## The longitudinal speed of sound of crystals of four elements: a search for a given value

To find a crystal among 12 crystals of four elements with a longitudinal speed of sound of 3.557 km/s, within 0.100 km/s, the candidates were calculated one by one with PET-MAD-S 1.6, using UPET 0.3.1.

For each candidate, the mean nearest-neighbour distance from earlier calculations is collected in the table below.

| candidate | mean nearest-neighbour distance (Å) |
|---|---|
| HfTl2As2S6 (P-3) | 2.46 |
| CdPbAsP (P-4) | 2.61 |
| GaBSbAs (Pmm2) | 2.28 |
| Ga3AsPN (P3m1) | 2.17 |
| YScAg2S4 (Cmm2) | 2.60 |
| Al3B3Sb5P (P3m1) | 2.32 |
| Ti2Ta2CN3 (Pmm2) | 2.13 |
| Zr4Hf2CN5 (C2/m) | 2.28 |
| Si4GePb2C5 (Pm) | 1.97 |
| Ga4SbAsP2 (Pmm2) | 2.43 |
| TiNb2MoS8 (Pm) | 2.39 |
| ZrTiTa4Si12 (P2) | 2.55 |

For crystals of four elements, a larger mean nearest-neighbour distance had mostly coincided with a lower longitudinal speed of sound in earlier results, so candidates were selected with this in mind.

1. The first candidate was Zr4Hf2CN5, whose longitudinal speed of sound came out as 6.609 km/s.
2. As the result lay above the target, CdPbAsP was taken next for its larger mean nearest-neighbour distance of 2.61 Å, and it gave 3.601 km/s.

This was the crystal that had been sought, and the search ended there.